For ZrHfC2 (R-3m), which biaxial strain in the (0001) plane gives a strain normal to the plane of 1.131 %, within 0.100 %? Each run is a PBE calculation in CP2K. Runs can be made only at -2, -1, +1 and +2 %. Settings in between cannot be run.

Start at +1 %. Result: −0.537 %. Because a crystal that is stretched in a plane usually gets thinner across it and the current value is too low, the next setting to try is −1 %. This yields 0.540 %. By a linear estimate the target lies near −2.1 %. The nearest setting available is −2 %. Result: 1.087 %. At −2 % the value is 1.087 %. The target is met after three runs.